### Looking for the share of S replaced by Se that gives Zn7HgS8 (Pm) the wanted effective electron mass

Task: tune the share of S replaced by Se until Zn7HgS8 (Pm) has an effective electron mass of 0.144 mₑ, within 0.004 mₑ. All runs are PBE in VASP. The available settings are limited to 0, 12.5, 50, 87.5 and 100 %, and the answer must be sought among these.

Starting point 0 %, result 0.155 mₑ. Since the first run already used an extreme setting and its value was too high, the search can only move one way. 50 % is next and gives 0.110 mₑ. Drawing a straight line through the last two points puts the target near 12 %. So next is 12.5 %: 0.145 mₑ. Close enough to 0.144 mₑ, so we're done.